### Reaching a target volume per atom in Pt2SnPb7 (Cm) by varying the biaxial strain in the (001) plane

The task is to find the biaxial strain in the (001) plane that brings the volume per atom of Pt2SnPb7 (Cm) to 27.93 Å³, within 0.03 Å³. Each run is a PBEsol calculation in CP2K 2026.2. Runs are available only at -1, -0.5, 0, +0.5 and +1 %.

We begin at +0.5 %. The result is 28.21 Å³. At this point the value is too high. A known fact helps here: stretching a crystal usually gives it more volume. It points the search toward 0 %. The value for 0 % is 28.07 Å³. By a linear estimate, the target lies at about -0.50 %. The nearest setting available is -0.5 %, which yields 27.93 Å³. This falls within the tolerance. No further runs are needed.